For ScVC2 (R-3m), find the biaxial strain in the (0001) plane that gives a Fermi velocity of 4.16 ×10⁵ m/s, within 0.01 ×10⁵ m/s. Method PBE, program VASP. Settings other than -0.75, 0, +0.75 and +1.5 % cannot be run.

First run at 0 %: 4.03 ×10⁵ m/s.

Too low, and the direction is not yet known, so a second run at -0.75 %: 4.16 ×10⁵ m/s. The target of 4.16 ×10⁵ m/s is met within tolerance, so the search stops here.